Search over pressure for LiCl (rock salt). Target minimum direct gap: 8.003 eV within 0.040 eV. Each run is an HSE03 calculation in VASP. The crystal structures were relaxed beforehand with PBEsol. Calculations can be done for 0, 2, 4 and 6 GPa and for no other settings.

First setting 0 GPa. The value comes out as 7.693 eV. An extreme setting was used for the first run. The value it gave was too low. The search can only move one way from there. 2 GPa came next. It gave 8.014 eV. This is within the tolerance. The search ends here.